### Finding the share of K replaced by Na that gives K2TaNbO6 (Fm-3m) a chosen density

Using PBE in VASP, we look for the share of K replaced by Na that brings the density of K2TaNbO6 (Fm-3m) to 5.59 g/cm³, within 0.01 g/cm³. We restrict the search to 0, 25, 50, 75 and 100 %, since these are the only settings at which a run is possible.

Our first setting is 100 %. It gives 5.49 g/cm³.

Our first choice is the setting at one end of the range, and the result is too low. Only one side is left to search. We continue with 75 %, which gives 5.54 g/cm³.

We fit a straight line to the last two runs and read off about 50 %. The run at 50 %, nearest to that, gives 5.59 g/cm³.

This is within the tolerance, so the search stops here.